The aim is to determine at which biaxial strain in the (111) plane the volume per atom of ZnS (zinc blende) reaches 20.342 Å³, within 0.020 Å³. This is addressed with calculations at the MS-PBEl level in VASP. Calculations are available only at -0.5, 0, +0.5 and +1 %.

A first calculation at 0 % yields 20.175 Å³. So far the result is too low. It is known that stretching a crystal usually gives it more volume. The search therefore moves to +1 %, and the result there is 20.488 Å³. A straight line through the two most recent results suggests the target near +0.53 %. The closest available setting is at +0.5 %, and there the value is 20.332 Å³. The value is thus close enough to the target of 20.342 Å³, and the search concludes.

A complete list of the runs, in the order in which they were made, is given in the table below.

```
strain (%),volume per atom (Å³)
0,20.175
1,20.488
0.5,20.332
```